Finding the pressure that gives SnS2 (CdI2 type) a target lattice parameter a

The task is to find the pressure at which SnS2 (CdI2 type) has a lattice parameter a of 3.655 Å, to within 0.001 Å. The calculations use PET-MAD-S 1.6+D3(BJ) in UPET. Keep in mind that runs are possible only at 0, 0.5, 1 and 1.5 GPa.

Our first calculation is at 0 GPa. It gives 3.662 Å. The current value is too high, and since pressure usually shortens the lattice parameters, we choose 1 GPa for the next run. It yields 3.648 Å. From the last two runs, a straight line suggests 0.50 GPa. We take the nearest available setting, 0.5 GPa, and obtain 3.655 Å. With this, we are within the tolerance of the target, and no further runs are needed.